## Tuning the density of MoTe2 (P6_3/mmc) by strain along [1-100] under uniaxial stress

This search looks for the strain along [1-100] under uniaxial stress at which the density of MoTe2 (P6_3/mmc) hits 7.584 g/cm³ to within 0.008 g/cm³, using vdW-DF-cx as implemented in SIESTA 5.4.2. Only 0, +1.2, +2.4 and +3.6 % are available as settings for a run.

We start at 0 % and get 7.733 g/cm³.

Our last value was too high, and since stretching a crystal usually lowers its density, we know where to look next. The run at +2.4 % gives 7.627 g/cm³.

Drawing a straight line through the last two points puts the target near +3.4 %. So we go to +3.6 %, which gives 7.581 g/cm³.

That is close enough to 7.584 g/cm³ to count, so the search ends after three runs.